Dependence of the density of Cu3Au (Cu3Au type) on biaxial strain in the (001) plane

At what biaxial strain in the (001) plane does the density of Cu3Au (Cu3Au type) reach 12.274 g/cm³ within 0.010 g/cm³? Runs with PBE+D3(BJ) in GPAW 26.7.0 settle this. Calculations are available only at 0, +1.2, +2.4 and +3.6 %, so the answer must be chosen from these settings.

A first calculation at 0 % yields 12.358 g/cm³. The value so far is too high. Since stretching a crystal usually lowers its density, the next run uses +2.4 %, which gives 12.199 g/cm³. From a linear estimate based on the last two runs, the target should lie near +1.3 %. The run at +1.2 %, the nearest available setting, gives 12.270 g/cm³. The result is within the tolerance, which ends the search after three runs.